Among 14 crystals that contain oxygen, one with a density of 3.390 g/cm³ is sought. The tolerance is 0.300 g/cm³. Calculations use PBE in VASP 6.6.1 and cover one candidate per run. The mean atomic mass is available for all candidates. The table shows it.

```
candidate,mean atomic mass (u)
Sb2Te2O3 (P-6m2),78.10
TaAl3O (Pm-3m),55.58
Ag2O (Pn-3m),77.25
CuO (C2/c),39.77
TaAlP2SO12 (Cc),29.05
Si2O (Ima2),24.06
HfNb2Si2O2 (I4/mmm),64.64
Mg3O2 (R-3c),20.98
Ho2O (P4_2/mnm),115.29
In2Te2O (P1),100.17
Sn2Bi3O3 (R32),114.04
SiO2 (Fddd),20.03
BiO (P4/nmm),112.49
Mg3NbO2 (P6/mmm),32.97
```

Earlier results cover crystals that contain oxygen. Within this group, the density is mostly higher when the mean atomic mass is higher. This trend guides the next choice.

BiO is calculated first. It gives 9.238 g/cm³. The value lies above the target. So the next candidate should have a lower mean atomic mass. TaAlP2SO12 is chosen, at 29.05 u. Its result is 3.516 g/cm³. The tolerance is met. This crystal is the result of the search.